On the strain along [0001] under uniaxial stress required for a given volume per atom in MoN (P6_3/mmc)

Using VASP and PBEsol, a series of runs was performed on MoN (P6_3/mmc) to locate the strain along [0001] under uniaxial stress at which its volume per atom equals 9.865 Å³ within 0.006 Å³. Calculations are available only at -0.8, 0, +0.8 and +1.6 %.

The search begins at −0.8 %, where the result is 9.786 Å³. So far the value is too low. It is known that stretching a crystal usually gives it more volume. The search therefore continues with 0 %, and the result is 9.826 Å³. A straight line through the last two runs reaches the target at about +0.78 %. The nearest available setting, +0.8 %, gives 9.866 Å³. This value meets the target within the tolerance, and the search is therefore complete.